We look for a crystal among 10 crystals of space group C222 whose formation energy is −2.1974 eV/atom, within 0.0800 eV/atom. The formation energy is calculated with PBEsol, using the unnamed plane-wave code, for one candidate after the other.

For each candidate we already have the volume per atom from previous calculations:

| candidate | volume per atom (Å³) |
|---|---|
| Zr2TaGe6 | 16.950 |
| TiTaSi3Ge | 14.429 |
| Al5InP6 | 21.181 |
| CoAuSn8 | 23.166 |
| ZrHfSi2O8 | 11.324 |
| Ti2TaSi6 | 13.972 |
| AuSn2Bi2 | 27.133 |
| Si2CO6 | 11.599 |
| AlIn3Tl2Sb6 | 34.285 |
| Ti3TaSi8 | 13.904 |

Among crystals of space group C222, earlier results suggest that the formation energy is mostly higher when the volume per atom is larger. The search makes use of this trend. The search starts with AlIn3Tl2Sb6, which gives 0.0057 eV/atom. Too high. The next choice is Zr2TaGe6, with a smaller volume per atom of 16.950 Å³, and it yields −0.5337 eV/atom. The value lies above the target. We therefore choose a crystal with a smaller volume per atom, namely ZrHfSi2O8 (11.324 Å³), which gives −2.9583 eV/atom. The linear estimate from the last two results is a volume per atom of about 13.090 Å³. The closest remaining candidate is Ti3TaSi8, with 13.904 Å³, and it yields −0.6571 eV/atom. Drawing a straight line through the previous two points, the target should be near a volume per atom of 12.177 Å³. The nearest remaining candidate is Si2CO6, at 11.599 Å³, which gives −2.1471 eV/atom. That is close enough to −2.1974 eV/atom, and the search among the crystals is complete.